### Finding the pressure at which NbN (WC type) reaches a target lattice parameter a

Question: at which pressure does the lattice parameter a of NbN (WC type) reach 2.9191 Å, within 0.0020 Å? Calculations with r2SCAN in GPAW 26.7.0 answer it. Runs are possible only at 0, 3, 6, 9 and 12 GPa.

The first run, at 0 GPa, gives 2.9497 Å. With the value too high, the search turns to 3 GPa, because pressure usually shortens the lattice parameters. The run gives 2.9404 Å. A straight line through the last two runs reaches the target near 9.9 GPa. The nearest available setting is 9 GPa, which gives 2.9227 Å. The direction is right, but the step is too short. At 12 GPa, the value becomes 2.9143 Å. The target, 2.9191 Å, falls between two neighbouring settings, 9 GPa and 12 GPa. Neither result lies within the tolerance, so no setting fits. 9 GPa comes nearest with 2.9227 Å. By linear interpolation, the target corresponds to about 10.3 GPa.